Runs with mBJ in VASP are used to find the biaxial strain in the (001) plane at which CsPbF3 (cubic perovskite) has a minimum direct gap of 3.94 eV, to within 0.01 eV. All crystal structures were relaxed beforehand with PBEsol. Calculations are available only at the following settings: -1.5, -0.75, 0, +0.75 and +1.5 %.

A first calculation at -1.5 % gives 3.69 eV.

With the first value too low at an end of the available range, all remaining settings lie on one side of it. Next comes -0.75 %, at which the result is 3.81 eV.

A linear estimate based on the last two runs gives about +0.06 %. Taking the nearest available setting, 0 %, the result is 3.92 eV.

This is closer, but not yet close enough, so +1.5 % is tried next, further in the same direction. It gives 4.02 eV.

With the target bracketed by 0 % and +1.5 %, the next setting is +0.75 %, which lies between them. The value there is 3.97 eV.

The search ends without a suitable setting. The target of 3.94 eV lies between the results for the adjacent settings 0 % and +0.75 %, yet both fall outside the tolerance. The closer of the two is 0 %, with 3.92 eV. A straight line between them reaches the target at roughly +0.30 %.